Calculations with PBEsol in VASP were used to determine the strain along [111] under uniaxial stress at which AlFe3 (Fm-3m) attains a volume per atom of 11.25 Å³, within 0.01 Å³. Within this study, runs can be made at -3.6, -2.4, -1.2 and 0 % and at no other setting.

We started at 0 %, which gives 11.34 Å³. At this stage the result was too high. It is known that stretching a crystal usually gives it more volume, so -1.2 % was chosen next, giving 11.25 Å³. This lies within the tolerance, and the search for 11.25 Å³ ended after two runs.